Here we have 14 crystals of space group P312. We want one whose lattice parameter a is 5.4574 Å, give or take 0.0500 Å. The runs use MACE-MPA-0 in MACE, one candidate at a time. Each candidate's mean atomic mass is known in advance. It is listed below.

```
candidate    mean atomic mass (u)
Co3Ni3N2                     47.6
Al10WMo                      45.8
Al7Ni3WMo                    53.7
PbSbPO6                      50.7
Ag2SnBiAsS6                  73.7
LuTiSO6                      39.0
Si3GeO8                      23.7
CaTiMoO6                     31.1
PbSbAsO6                     55.5
InAg5BiO6                    73.8
Hf4CS2N                     100.5
PbBiSbO6                     70.4
Ag5SnPbO6                    73.9
SrBiSbO6                     57.2
```

We choose the next candidate with a rule from earlier results. For crystals of space group P312, the lattice parameter a is mostly larger when the mean atomic mass is higher.

1. Our first choice is Al7Ni3WMo. The calculated lattice parameter a is 4.8165 Å.
2. Too low. We need a higher mean atomic mass, so we take Ag5SnPbO6 (73.9 u). It gives 5.9284 Å.
3. The straight line through the last two results reaches the target at a mean atomic mass of about 65.3 u, and PbBiSbO6 (70.4 u) is closest among those left. It gives 5.5177 Å.
4. This is too high. So we pick a crystal with a lower mean atomic mass: SrBiSbO6, with 57.2 u. It gives 5.4755 Å.

This is the crystal we want. It took four runs to find it.